At which biaxial strain in the (0001) plane does NbWSe3S (P3m1) attain a volume per atom of 20.1 Å³ within 0.1 Å³? I address this question with PBE+D3(BJ) in GPAW. Only the settings -1, 0, +1 and +2 % could be computed, so the answer has to be chosen from among them.

The initial run at 0 % gives a value of 19.8 Å³. At this point my result was too low. It is known that stretching a crystal usually gives it more volume, so the next setting I chose was +2 %, and it yielded 20.5 Å³. From a linear estimate based on the last two runs, I expect the target near +0.9 %. I run the closest available setting, +1 %, and obtain 20.1 Å³. The result agrees with 20.1 Å³ within the tolerance, which concluded the search. In total I made three runs.